The target is a formation energy of −0.219 eV/atom, with a tolerance of 0.040 eV/atom. The candidates are 11 crystals that contain mercury. The formation energy comes from r2SCAN+D3(BJ) calculations in VASP 6.6.1, one crystal at a time.

The volumes per atom of the candidates come from earlier calculations. They are as follows.

```
candidate,structure,volume per atom (Å³)
HgI,rock salt,33.17
BaHg2SnO5,P3m1,14.42
Hg2SO4,P2/c,16.61
HgO,Pnma,16.22
HgF,zinc blende,21.40
CaHg2SnO5,P3m1,13.17
GaHgSeS,R3m,23.81
HgF,I4/mmm,18.03
HgPbSe2,R3m,32.69
HgSbAs,P3m1,25.74
HgI,zinc blende,46.03
```

The choice is guided by earlier results for crystals that contain mercury. In these, a larger volume per atom mostly comes with a higher formation energy.

The first candidate is CaHg2SnO5. Its formation energy comes out at −1.196 eV/atom.

Too low. HgPbSe2 is chosen next for its larger volume per atom of 32.69 Å³. The result is −0.247 eV/atom.

That is close enough to −0.219 eV/atom. This crystal is the one looked for.